**Picking a crystal from crystals with the cubic Laves structure by its maximum zone-centre phonon frequency without LO shift**

Which of 14 crystals with the cubic Laves structure had a maximum zone-centre phonon frequency without LO shift of 298.8 cm⁻¹, within 10.0 cm⁻¹? To find out, we calculated the maximum zone-centre phonon frequency without LO shift of one candidate at a time, using SevenNet-0 in SevenNet 0.13.0. Earlier calculations had given us the mean nearest-neighbour distance for each candidate. The table below lists them.

| candidate | mean nearest-neighbour distance (Å) |
|---|---|
| KSn2 | 3.447 |
| ZrFe2 | 2.636 |
| NaAu2 | 2.975 |
| MgZn2 | 2.766 |
| ZrMn2 | 2.630 |
| MgAu2 | 2.914 |
| Co2Mo | 2.486 |
| TaCo2 | 2.517 |
| NbCo2 | 2.524 |
| KP2 | 2.885 |
| GdCd2 | 3.145 |
| Au2Pb | 3.035 |
| Li2Mg | 2.914 |
| MgCu2 | 2.626 |

Our choice was guided by earlier results for crystals with the cubic Laves structure. In those, a larger mean nearest-neighbour distance had mostly come with a lower maximum zone-centre phonon frequency without LO shift. The search started with KSn2. The calculation gave 94.2 cm⁻¹. Since the value was too low, the next candidate needed a smaller mean nearest-neighbour distance. We took KP2 (2.885 Å), which gave 207.7 cm⁻¹. This was too low, so next we chose a crystal with a smaller mean nearest-neighbour distance: ZrMn2, whose mean nearest-neighbour distance is 2.630 Å. It gave 252.0 cm⁻¹. The last value was too low, so we looked for a smaller mean nearest-neighbour distance. With 2.517 Å, TaCo2 fit, and it gave 310.7 cm⁻¹. A straight line through the last two results put the target at a mean nearest-neighbour distance of about 2.540 Å. Of the candidates left, NbCo2 came nearest (2.524 Å), and it gave 299.0 cm⁻¹. The value lay within the tolerance, so this crystal was the one, and the search was complete after five runs.